**Finding the right share of P replaced by Sb for the density of BP (zinc blende)**

In this part we want to find the share of P replaced by Sb at which the density of BP (zinc blende) reaches 6.224 g/cm³, within 0.200 g/cm³. To answer this we ran calculations with PET-OMat-S+D3(BJ) in UPET 0.3.1. Our choice was restricted to the settings we could actually run, which were 0, 25, 50, 75 and 100 %.

We started at 75 % and got 5.699 g/cm³. This is lower than we want, and we need a second point to see which way to go. At 50 % we get 5.041 g/cm³. A linear estimate based on the last two runs gives about 95 %. We ran 100 %, as close to that as possible, and obtained 6.182 g/cm³. This meets the target of 6.224 g/cm³ within the tolerance, which ends the search.